Among 11 films that contain potassium, one with an electron affinity of 1.23 eV, within 0.08 eV, is to be found. Candidates are calculated one by one with PBEsol in Quantum ESPRESSO 7.5.

For each candidate, the band gap is available from earlier calculations, as listed here.

```
candidate        crystal structure                     film  band gap (eV)
K5Sr2As3(100)               I4/mmm                   10.8 Å            0.2
K5Br2Cl3(100)                 Immm                    4.5 Å            4.4
RbK2Cl3(110)                I4/mmm                    9.5 Å            4.9
KAuCl2(001)                      –  12 Å, Au at the surface            0.7
KCaCO3F(11-20)               P-6m2                   12.7 Å            4.1
RbKZn2P2(11-20)                  –   8 Å, Rb at the surface            1.3
KSbO2(001)                    C2/c                    9.2 Å            1.9
KMgBi(100)                       –    7 Å, K at the surface            0.4
K4NaCl5(010)                  Immm                    9.2 Å            4.9
KCdSb(100)                  P4/nmm                    9.6 Å            0.4
KNa2I3(001)                      –  10 Å, Na at the surface            3.5
```

Among films that contain potassium, a larger band gap mostly goes with a smaller electron affinity, according to earlier results. This helps us choose the next candidate.

We start with RbKZn2P2(11-20). The calculation gives 2.15 eV.

Since the value is too high, we look for a larger band gap. KSbO2(001), at 1.9 eV, gives 2.52 eV.

The value for KSbO2(001) is further from the target than before. This shows that the band gap alone does not fix the result, and the search continues. Since the value is too high, we look for a larger band gap. KNa2I3(001), at 3.5 eV, gives 2.68 eV.

This goes against our rule of thumb: KNa2I3(001) lies further from the target. Clearly the band gap does not decide everything, and the search goes on. We are above the target, so we move to RbK2Cl3(110), with a larger band gap of 4.9 eV. Its result is 1.24 eV.

The result fits the target of 1.23 eV, so this is the crystal we wanted. In all, the search took four runs.